Sought is the crystal among 11 crystals of space group Cm with a formation energy of -0.9854 eV/atom, within 0.1000 eV/atom. The formation energy is calculated one candidate at a time with PBE in CP2K 2026.2.

The table below lists the mean nearest-neighbour distance of every candidate, as obtained in earlier calculations.

```
candidate,mean nearest-neighbour distance (Å)
Al3SbAsP,2.459
Si3Ge2,2.391
Ta5NbN6,2.083
HfSi2Ge2C,2.114
Sc2SiGeO7,1.765
Ga2In2BiP3,2.501
La2SiGeO7,1.828
ScAlGa2In2N6,1.997
Y2SiGeO7,1.796
GeSnSb4Se8,2.671
Al3In3Sb4As2,2.663
```

For crystals of space group Cm, earlier calculations indicate that the formation energy is mostly higher where the mean nearest-neighbour distance is larger. Candidates are selected with this in mind.

1. GeSnSb4Se8 is calculated first, giving -0.1923 eV/atom.
2. This is too high, so a crystal with a smaller mean nearest-neighbour distance is taken next: Al3SbAsP, with 2.459 Å. It gives -0.4190 eV/atom.
3. From a straight line through the two latest results, a mean nearest-neighbour distance of about 1.929 Å is expected. Of the remaining crystals, ScAlGa2In2N6 (1.997 Å) is nearest, giving -0.5706 eV/atom.
4. Too high. A smaller mean nearest-neighbour distance is chosen next, that of La2SiGeO7 (1.828 Å), which yields -2.7784 eV/atom.

The search is recorded as unsuccessful after four runs. The mean nearest-neighbour distance of the wanted crystal should lie between 1.828 Å and 1.997 Å, as inferred from the results and the rule that guided the search. Among the untried candidates, none has a mean nearest-neighbour distance in that range. Of the computed crystals, ScAlGa2In2N6 came closest, at -0.5706 eV/atom.